We sought, among 13 crystals of three elements, one with an effective electron mass of 0.20 mₑ, within 0.03 mₑ. The effective electron mass was calculated for one candidate at a time, using RPBE in SIESTA 5.4.2. Prior to these calculations, all structures were relaxed with PBEsol.

As a starting point, the following table gives the band gap of each candidate from earlier calculations.

```
candidate          band gap (eV)
SrTiO3 (Imma)                2.0
GaIn3O6 (R3)                 1.5
LaScO3 (P2_1/m)              4.2
Si3GeO8 (Immm)               3.8
In5SbP4 (I-4)                0.7
AlInO3 (R3c)                 2.6
YNbO4 (P2/c)                 3.4
ScBiO3 (R3c)                 3.2
SrHfO3 (Pnma)                4.3
SnSiO4 (C222_1)              3.1
Al5In2As7 (I-4m2)            1.4
ZnSnO3 (R-3)                 1.7
SrSnO3 (Pnma)                2.0
```

Guided by earlier results for crystals of three elements, candidates were chosen on the basis that a larger band gap mostly goes with a larger effective electron mass among them.

With YNbO4 as the first candidate, the effective electron mass is 2.01 mₑ. With the value above the target, we turned to Al5In2As7, whose band gap is smaller at 1.4 eV, giving 0.13 mₑ. Assuming a linear relation between the last two points, the target corresponds to a band gap of roughly 1.5 eV. Among the candidates left, GaIn3O6 is closest at 1.5 eV, and it yields 0.18 mₑ. This crystal is therefore the one sought, and the search ended after three runs.